### Screening crystals of four elements for a chosen value of the mean nearest-neighbour distance

Which of 14 crystals of four elements has a mean nearest-neighbour distance of 2.56 Å, within 0.04 Å, is settled here by calculating the candidates one after another with r2SCAN in the unnamed plane-wave code. Each candidate's mean atomic mass is known in advance, as the following table shows.

```
candidate            mean atomic mass (u)
Zr3HfIn6Au6 (I-42m)                145.18
VMoSi2Ge2 (Aem2)                    58.05
Ni4AgSn2Sb (I4/mmm)                 87.73
CsRbPb2Cl6 (Pmn2_1)                 84.55
Y2Sc3AlN6 (C2)                      35.31
Si2GeSnC2 (P3m1)                    45.26
Ni3SnPbS2 (R-3m)                    80.87
TiW2CN2 (Amm2)                      75.93
La2MnCdO6 (R-3)                     54.12
Al3Ga5As4P4 (Cm)                    53.32
Fe2SnPbO6 (P4/mmm)                  53.36
ZnAlTlO4 (R3m)                      51.53
Nb2WCN2 (P3m1)                      68.28
AlGaInN3 (I4mm)                     42.26
```

For crystals of four elements, earlier results indicate that a higher mean atomic mass usually comes with a larger mean nearest-neighbour distance. The search uses this as a guide. With Al3Ga5As4P4 as the first candidate, the result is 2.39 Å. The result is too low, so the next candidate should have a higher mean atomic mass: Nb2WCN2, at 68.28 u, which gives 2.20 Å. The result for Nb2WCN2 moved away from the target, against the rule of thumb, so mean atomic mass is not all that counts. The search continues. With the value too low, Ni4AgSn2Sb follows, having a higher mean atomic mass of 87.73 u. It gives 2.56 Å. Since the result is close enough to the target of 2.56 Å, this is the crystal sought, found after three runs.